At which share of Li replaced by Na does Li2Te (antifluorite) have a volume per atom of 24.082 Å³, within 0.600 Å³? The calculations below, done with PET-OMAD-S in UPET, answer this. Runs are possible only at 0, 25, 62.5, 75 and 100 %.

Run one, at 25 %: 25.209 Å³.

That is too high, and one run does not show which way to go, so the second run is at 75 %. It gives 29.724 Å³.

The last step went the wrong way, so the next run is at 0 %, on the other side. It gives 22.334 Å³.

No setting reaches the target of 24.082 Å³ within the tolerance. The target lies between the results for 0 % and 25 %, which are neighbouring settings, but neither result is close enough. The closest is 25 %, at 25.209 Å³. A straight line between the two results reaches 24.082 Å³ at about 15 %.

The runs above, in the order they were done:

| share replaced (%) | volume per atom (Å³) |
|---|---|
| 25 | 25.209 |
| 75 | 29.724 |
| 0 | 22.334 |